# Searching crystals that contain strontium for a specified longitudinal speed of sound

The task is to find which of 9 crystals that contain strontium has a longitudinal speed of sound of 6.4 km/s, within 0.1 km/s. The longitudinal speed of sound is calculated for one candidate at a time with SevenNet-l3i5 in SevenNet 0.13.0. The mean nearest-neighbour distance of each candidate is known from earlier calculations and is listed below.

\begin{tabular}{lrr}
\hline
candidate & structure & mean nearest-neighbour distance (Å) \\
\hline
Sr2SiGeO6 & Pmma & 2.02 \\
Ba2SrZr3O9 & Amm2 & 2.25 \\
BaSrIrO4 & I4mm & 2.20 \\
Sr2TiNbO6 & P4/mmm & 2.15 \\
SrGa2Ge2O8 & P-3 & 1.83 \\
BaSrZrTiO6 & Pmm2 & 2.13 \\
SrMgGe & half-Heusler & 3.06 \\
BaSrHf2O6 & Fm-3m & 2.26 \\
Sr2TiGeO6 & Fm-3m & 2.09 \\
\hline
\end{tabular}

Among crystals that contain strontium, a larger mean nearest-neighbour distance has in earlier results mostly gone with a lower longitudinal speed of sound, and the choice is made accordingly.

1. Starting with SrMgGe, the calculated longitudinal speed of sound is 4.1 km/s.
2. With the value too low, the next choice is BaSrHf2O6, whose mean nearest-neighbour distance of 2.26 Å is smaller. The calculation gives 6.1 km/s.
3. A linear estimate from the last two results puts the target near a mean nearest-neighbour distance of 2.14 Å. The nearest remaining candidate is Sr2TiNbO6 (2.15 Å), which yields 7.2 km/s.
4. The last two results, taken on a straight line, reach the target at a mean nearest-neighbour distance of approximately 2.23 Å. The candidate closest to this value is Ba2SrZr3O9 (2.25 Å), for which the result is 6.3 km/s.

With this result the target of 6.4 km/s is met within the tolerance, and the search among the crystals ends here.